**Which strain along [010] under uniaxial stress gives MnSe (Cmc2_1) the uniaxial stress we want?**

The task is to find the strain along [010] under uniaxial stress at which MnSe (Cmc2_1) has a uniaxial stress of -0.56 GPa, within 0.06 GPa. I use PBEsol in GPAW for the calculations. Runs are available at -2, -1, +1 and +2 % and at no other setting.

Starting at +2 %, I obtain 0.57 GPa. The value so far is too high. Since more stretching needs more tensile stress, I know which side to search on, and I try +1 % next. It gives 0.29 GPa.

By a straight line through the two most recent points, the target lies at about -2.0 %. At -2 %, the closest setting I can use, I get -0.53 GPa. The result lies within the tolerance, so I am done after three runs.